Which of the crystals of three elements has the wanted longitudinal speed of sound

Aim: among 9 crystals of three elements, find one with a longitudinal speed of sound of 9.57 km/s, within 0.20 km/s. Candidates are calculated one by one with PBE in Quantum ESPRESSO.

The table lists the mean atomic mass of each candidate, which is already known.

| candidate | mean atomic mass (u) |
|---|---|
| Li4Br3Cl (Pm-3m) | 37.87 |
| YSc2N3 (Immm) | 36.81 |
| V4CN3 (Pm-3m) | 32.23 |
| Si2N2O (Cmc2_1) | 20.04 |
| LiZnN (half-Heusler) | 28.78 |
| ZrTiN2 (P4/mmm) | 41.78 |
| Ca3PI3 (Pm-3m) | 75.99 |
| LiIn2Pd (Heusler) | 85.75 |
| SrZrO3 (cubic perovskite) | 45.37 |

Earlier results for crystals of three elements show that those with a higher mean atomic mass mostly have a lower longitudinal speed of sound. This guides the choice here, though the rule is drawn from crystals of three elements only.

SrZrO3 is calculated first and gives 7.26 km/s. Since the value is too low, LiZnN is chosen for its lower mean atomic mass of 28.78 u. Its result is 6.87 km/s. LiZnN does not follow the guide: its result is further off. Mean atomic mass alone does not decide the matter, and the search continues. Since the value is too low, Si2N2O is chosen for its lower mean atomic mass of 20.04 u. Its result is 9.69 km/s. The crystal matches the target of 9.57 km/s, so no further crystals need checking.